Finding the biaxial strain in the (10-10) plane that gives SiSn3O8 (R-3) the required band gap

Target: a band gap of 0.537 eV for SiSn3O8 (R-3), within 0.040 eV. Setting varied: biaxial strain in the (10-10) plane. Method: PBE in GPAW 26.7.0 with local orbitals. For this question, the choice is limited to -3, -1.5, 0, +1.5 and +3 %, since those are the only settings at which runs are possible.

At 0 %, the result is 0.837 eV. Too high. One run is not enough to know which way to go, so the next run is at -3 %. It gives 1.197 eV.

From a linear estimate through the last two points, the target should be reached at roughly +2.5 %. Running at the nearest setting, +3 %, gives 0.418 eV. A linear estimate from the last two runs puts the target near +2.1 %. We run at +1.5 %, the closest available setting, and get 0.608 eV. Neither +1.5 % nor +3 % gives a result within the tolerance, although the target of 0.537 eV falls between them and no setting lies in between. The nearer one is +1.5 %, with 0.608 eV. Linear interpolation suggests the target would be reached at about +2.1 %.

Below is the complete list of runs, kept in the order in which they were done.

| strain (%) | band gap (eV) |
|---|---|
| 0 | 0.837 |
| -3 | 1.197 |
| 3 | 0.418 |
| 1.5 | 0.608 |